Goal: a density of 3.344 g/cm³ (within 0.004 g/cm³) for Mg2Zn2SeS3 (P3m1), to be reached by adjusting the biaxial strain in the (10-10) plane. All runs used PBEsol in VASP. Only the settings 0, +0.8, +1.6 and +2.4 % were available for runs.

First run at 0 %: 3.402 g/cm³. Result too high. Because stretching a crystal usually lowers its density, the search moved to +1.6 %, which returned 3.345 g/cm³. This result was close enough to the target of 3.344 g/cm³, within the tolerance, and the search was finished.